Setting the melting point of ZrZn2 (cubic Laves) through the pressure

Runs with PBEsol in VASP are to find the pressure at which the melting point of ZrZn2 (cubic Laves) is 1658 K, within 10 K. Melting was simulated with a machine-learned potential, and the result corrected to PBEsol. Only 0, 2.5, 5 and 7.5 GPa are available as settings.

Start at 2.5 GPa, giving 1511 K. Too low. A second run at 7.5 GPa shows which way to go. It gives 1688 K. Target bracketed by 2.5 GPa and 7.5 GPa. Run at 5 GPa, between them: 1635 K. Between 5 GPa and 7.5 GPa the result crosses the target of 1658 K, but both miss the tolerance, and there is no setting between them. Best result: 1635 K, for 5 GPa. A straight line between the two reaches the target near 6.1 GPa.